To find the share of O replaced by N at which the density of states near the Fermi level of Ba2HfTaO6 (P4/mmm) comes to 0.13 states/eV per atom (within 0.01 states/eV per atom), I ran PBEsol calculations in SIESTA 5.4.2. Structures came from an earlier relaxation with PBE. Keep in mind that calculations could only be done for 0, 3.33, 8.33 and 16.67 %.

Starting at 16.67 %, the result is 0.00 states/eV per atom.

With the first run at the end of the range already too low, the search could only move one way. Running 8.33 % gave 0.13 states/eV per atom. With that, the target is met within tolerance and no further runs are needed.